### Finding the pressure that gives PtTeSe (P3m1) a target lattice parameter c

I searched for the pressure that gives PtTeSe (P3m1) a lattice parameter c of 4.844 Å, accepting a deviation of 0.004 Å. All runs used PBE+D3(BJ) with VASP. Runs are possible at 0, 0.5, 1, 1.5 and 2 GPa and at no other settings.

At 0 GPa, the calculation gives 4.900 Å. Because pressure usually shortens the lattice parameters, and the current value is too high, the appropriate next step is 1 GPa. The run there gives 4.857 Å.

Linearly, the target would be reached at about 1.30 GPa. The nearest setting available is 1.5 GPa, and it yields 4.837 Å. This concludes the search without success. The results for 1 GPa and 1.5 GPa lie on either side of the target of 4.844 Å, and no setting exists between them, but both miss the tolerance. Closest is 1.5 GPa, which gives 4.837 Å. Linear interpolation puts the target at approximately 1.32 GPa.